## Determination of the share of Si replaced by Sn at which SiGe (wurtzite) reaches a target maximum zone-centre vibration frequency

Objective: find the share of Si replaced by Sn at which the maximum zone-centre vibration frequency of SiGe (wurtzite) reaches 397 cm⁻¹ within 3 cm⁻¹. Each run is a PET-OMat-S calculation in UPET. Runs are available only at the following settings: 0, 33.3, 50, 83.3 and 100 %.

Run 1, at 83.3 %: 344 cm⁻¹. This is below the target. One run does not show in which direction to move, so a second run is made at 33.3 %. It gives 390 cm⁻¹.

Direction correct, step insufficient. Next run at 0 %: 398 cm⁻¹. The search is terminated: the tolerance is satisfied after three runs. An interpolated estimate for reaching exactly 397 cm⁻¹ is 4.2 %.